### Search for the biaxial strain in the (001) plane that gives FeCu3 (P4/mmm) a target density of states near the Fermi level

The question is at which biaxial strain in the (001) plane the density of states near the Fermi level of FeCu3 (P4/mmm) reaches 1.08 states/eV per atom, within 0.01 states/eV per atom. Calculations with PBEsol in VASP answer it. No runs can be made at settings other than -1.2, 0, +1.2 and +2.4 %.

A first run at 0 % gives 1.04 states/eV per atom.

The value is too low. A single run cannot show the direction. So a second run is made at +2.4 %, giving 1.08 states/eV per atom.

The condition is fulfilled. No further runs are needed.